Of 12 crystals of space group Imm2, the one whose density equals 6.3 g/cm³ to within 0.1 g/cm³ is to be identified. Calculations are done singly, with LDA using SIESTA.

The mean atomic mass is already known for every candidate and is listed below.

<table>
<tr><th>candidate</th><th>mean atomic mass (u)</th></tr>
<tr><td>YScAlN3</td><td>33.81</td></tr>
<tr><td>In3AsP2</td><td>80.22</td></tr>
<tr><td>In2BP3</td><td>55.56</td></tr>
<tr><td>GaB3P2N2</td><td>24.01</td></tr>
<tr><td>AlGa2As3</td><td>65.20</td></tr>
<tr><td>Cd4HgTe5</td><td>128.82</td></tr>
<tr><td>GaIn2BiSb2</td><td>125.31</td></tr>
<tr><td>Al4AsPN2</td><td>30.23</td></tr>
<tr><td>Sc2Al2InN5</td><td>32.87</td></tr>
<tr><td>Si2GeSnC2</td><td>45.26</td></tr>
<tr><td>KAlRu2O6</td><td>36.42</td></tr>
<tr><td>GeC</td><td>42.32</td></tr>
</table>

The choice is guided by a trend seen in earlier results for crystals of space group Imm2: where the mean atomic mass is higher, the density is mostly higher as well. For KAlRu2O6, the first candidate, the calculation gave 5.8 g/cm³. Too low. Following the rule of thumb, In2BP3 was chosen next for its higher mean atomic mass of 55.56 u, and it gave 4.7 g/cm³. The rule of thumb did not hold for In2BP3, whose result lies further from the target. The mean atomic mass alone is not decisive, so the search proceeds. As the value is too low, the search moved to a higher mean atomic mass, choosing GaIn2BiSb2 (125.31 u). The calculation gave 6.3 g/cm³. This identifies the crystal in question, and no further candidates were examined.